Among 13 crystals of space group C2, the one with a mean nearest-neighbour distance of 2.025 Å, within 0.040 Å, is sought. The mean nearest-neighbour distance is calculated with PET-OMat-S in UPET 0.3.1 for one candidate at a time. The candidates are listed below together with their mean atomic mass, which is known beforehand.

```json
[
  {"candidate": "Cu3Pt7", "mean atomic mass (u)": 155.6},
  {"candidate": "LiGaAs2O7", "mean atomic mass (u)": 30.8},
  {"candidate": "MgZn3C4N8", "mean atomic mass (u)": 23.8},
  {"candidate": "TiNbSi2Ge2", "mean atomic mass (u)": 57.0},
  {"candidate": "TaNb2CN2", "mean atomic mass (u)": 67.8},
  {"candidate": "TaGaAs", "mean atomic mass (u)": 108.5},
  {"candidate": "In4Ag3AuI4N4", "mean atomic mass (u)": 96.5},
  {"candidate": "Al2GaIn2P5", "mean atomic mass (u)": 50.8},
  {"candidate": "TiNbSi3Ge", "mean atomic mass (u)": 49.6},
  {"candidate": "In2CuAuSn6", "mean atomic mass (u)": 120.2},
  {"candidate": "Ga3In2As5", "mean atomic mass (u)": 81.3},
  {"candidate": "Cu2NCl", "mean atomic mass (u)": 44.1},
  {"candidate": "VCo2Ni2Mo", "mean atomic mass (u)": 63.7}
]
```

Among crystals of space group C2, earlier results show that the mean nearest-neighbour distance is mostly larger where the mean atomic mass is higher. The candidates are chosen with this in mind. The search starts with VCo2Ni2Mo, which gives 2.518 Å. A lower mean atomic mass is sought in the next candidate because the last result lies above the target. This leads to MgZn3C4N8, with 23.8 u, which gives 1.428 Å. Drawing a straight line through the last two points, the target should sit near a mean atomic mass of 45.7 u. Cu2NCl is nearest among those left, with 44.1 u, and comes out at 2.050 Å. The target is thereby met within the tolerance, and this crystal is taken as the one looked for.